Aim: find the biaxial strain in the (111) plane at which Li (bcc) has a Fermi velocity of 9.22 ×10⁵ m/s, within 0.01 ×10⁵ m/s, using r2SCAN in the unnamed code. Calculations can be done at -2.25, -1.5, -0.75 and 0 % and at no other settings.

The search starts at 0 %, which gives 9.32 ×10⁵ m/s.
Because the first run already sits at the end of the available range and its result is too high, the search continues on the one remaining side with −0.75 %, which yields 9.30 ×10⁵ m/s.
Moving further in the same direction, to −1.5 %, gives 9.27 ×10⁵ m/s.
From the last two runs, a straight line points to about −2.75 %. Running at the nearest setting, −2.25 %, gives 9.21 ×10⁵ m/s.
The target, 9.22 ×10⁵ m/s, is reached within tolerance, so the search ends here after four runs.